Task: find the pressure at which CdPbSe2 (P4mm) has a mean nearest-neighbour distance of 2.8162 Å (tolerance 0.0005 Å). Method: rVV10, in the unnamed code. Only the settings 0, 1, 2 and 4 GPa are available for calculation.

Run 1 (0 GPa): 2.8227 Å.

Result so far: too high. Known relation: pressure usually brings the atoms closer together. Next setting accordingly: 2 GPa. Value: 2.8121 Å.

A straight line through the last two runs reaches the target at about 1.2 GPa. The nearest available setting is 1 GPa, which gives 2.8165 Å.

The result lies within the tolerance around the target 2.8162 Å. The search stops after three runs.